# A worked search through crystals that contain chlorine for a given band gap

Among 16 crystals that contain chlorine, the one with a band gap of 2.4 eV is to be found, to within 0.2 eV. The candidates are calculated one at a time in GPAW with r2SCAN+D3(BJ). Before these calculations, the crystal structures had been relaxed with r2SCAN. For all candidates, the mean atomic mass is known in advance. It is given in the table below.

| candidate | structure | mean atomic mass (u) |
|---|---|---|
| CaHClO | P6_3mc | 23 |
| LaCl3 | P6_3/m | 61 |
| CsPbCl3 | cubic perovskite | 89 |
| Cs2LiInCl6 | R-3m | 60 |
| CaCl2 | rutile | 37 |
| BiCl3 | P6_3/m | 79 |
| Rb2LiInCl6 | R-3m | 51 |
| BCl3 | P6_3/m | 29 |
| CsGaCl3 | cubic perovskite | 62 |
| KClF4 | I4/mcm | 25 |
| CaCl2 | Pnnm | 37 |
| K2GeSnCl6 | Pm | 48 |
| CsGaCl3 | Fm-3m | 62 |
| CaCl2 | Pbcn | 37 |
| NaSr2SiCl | P4mm | 52 |
| CaCl2 | fluorite | 37 |

The choice of candidates can be guided by earlier results for crystals that contain chlorine. In those, the band gap was mostly smaller when the mean atomic mass was higher.

To begin with, the band gap of CaCl2 (Pbcn) is calculated. It is 6.2 eV.

The value is too high. The next candidate is therefore BiCl3, whose mean atomic mass of 79 u is higher, and 3.4 eV is found for it.

This result is too high, so a crystal with a higher mean atomic mass is chosen next: CsPbCl3, whose mean atomic mass is 89 u. It gives 2.4 eV.

The crystal that was sought has thus been found.